**LaYIn2O6 (P3m1): determination of the pressure required for a specified lattice parameter a**

The aim is to establish, by r2SCAN calculations in VASP 6.6.1, the pressure at which the lattice parameter a of LaYIn2O6 (P3m1) equals 3.6174 Å to within 0.0020 Å. Only the settings 0, 3, 6 and 9 GPa are available for calculation.

At 3 GPa the result is 3.6414 Å.

Because pressure usually shortens the lattice parameters, a value that is too high points towards 6 GPa. That setting is run next and yields 3.6278 Å.

The last two runs, joined by a straight line, point to about 8.3 GPa. The run at 9 GPa, the nearest available, gives 3.6160 Å.

This meets the target of 3.6174 Å within tolerance. The search is complete after three runs.